The mean nearest-neighbour distance of ZnCrFeHg (P4mm) depends on the pressure. We look for the setting that gives 2.587 Å, within 0.002 Å. Each run uses PBEsol in VASP. We restrict the search to the settings we can compute, which are 0, 2, 4, 6 and 8 GPa.

Run one uses 0 GPa and yields 2.612 Å.

Here pressure usually brings the atoms closer together. Our result is too high, so 2 GPa is the sensible next step. It yields 2.599 Å.

The linear estimate from the last two runs is about 3.8 GPa. The nearest setting we can use is 4 GPa. The result is 2.586 Å.

This is close enough. We end the search here.

Each run from the steps above has one row in the table. The rows follow the order of the runs.

```
pressure (GPa)  mean nearest-neighbour distance (Å)
0                                             2.612
2                                             2.599
4                                             2.586
```